## Control of the volume per atom of Li6BrClO2 (P4/mmm) by the biaxial strain in the (001) plane

The aim is to find the biaxial strain in the (001) plane that brings the volume per atom of Li6BrClO2 (P4/mmm) to 11.94 Å³ within 0.03 Å³. We calculate this with PBEsol in Quantum ESPRESSO 7.5. We compute this quantity only at -2, -1, 0, +1 and +2 %.

The search begins at 0 %, which yields 11.77 Å³. So far the value is too low. The known trend that stretching a crystal usually gives it more volume points toward +1 %, and the run there produces 11.93 Å³. This run satisfies the tolerance and completes the search.